The question addressed here is what share of S replaced by Te gives CuInS2 (I-42d) a density of 5.358 g/cm³, within 0.060 g/cm³. It is answered by a sequence of PET-OMat-S calculations in UPET. Calculations are available only at the following settings: 0, 25, 50, 75 and 100 %.

At 75 %, the initial calculation yields 5.612 g/cm³. The value is too high, and one run alone does not indicate how the setting should change. A second calculation at 100 % yields 5.775 g/cm³. Linear estimation from the two latest results suggests a setting of about 36 %. The nearest one available, 25 %, returns 5.058 g/cm³. From the last two runs, a linear estimate puts the target at about 56 %. Of the settings available, 50 % lies closest, and there the result is 5.388 g/cm³. The target is thus met at 50 %, with a value of 5.388 g/cm³. The search took four runs.